## Locating a given density among crystals that contain iridium

The aim is to identify, among 12 crystals that contain iridium, a crystal whose density is 12.995 g/cm³ to within 0.300 g/cm³. Candidates are calculated one after another with r2SCAN using the unnamed plane-wave code.

The following table gives the known mean atomic mass for all candidates.

```
candidate     structure  mean atomic mass (u)
MnCoIrGe          F-43m                  94.7
Al4CuIr5         P4/mmm                 113.3
LaCdIr            P-62m                 147.8
HfIr3        Cu3Au type                 188.8
ZrTaIr2Si2       Pmn2_1                 118.8
Al2CuIr            Cmme                  77.4
CuIr               Pmmn                 127.9
Nb2Al3Ir       P6_3/mmc                  76.5
TiAl5Ir          P4/mmm                  53.6
Co3Ni3Ir            R3m                  77.9
Ni6Ir2Si3Ge          Pm                  74.5
Cu2AgIr            P3m1                 106.8
```

In earlier results for crystals that contain iridium, the density was mostly higher when the mean atomic mass was higher. This tendency is used to select among the candidates.

The first calculation, for HfIr3, yields 20.471 g/cm³. The value is above the target. Next comes a crystal with a lower mean atomic mass: Al4CuIr5, at 113.3 u. Its result is 14.146 g/cm³. On a straight line through the last two points, the target corresponds to a mean atomic mass of approximately 99.6 u. The nearest remaining crystal, MnCoIrGe (94.7 u), gives 12.102 g/cm³. The straight line through the two most recent results reaches the target at a mean atomic mass of about 102.8 u. Cu2AgIr, whose mean atomic mass of 106.8 u is nearest, yields 12.883 g/cm³. The search therefore ends with this crystal, having required four runs in total.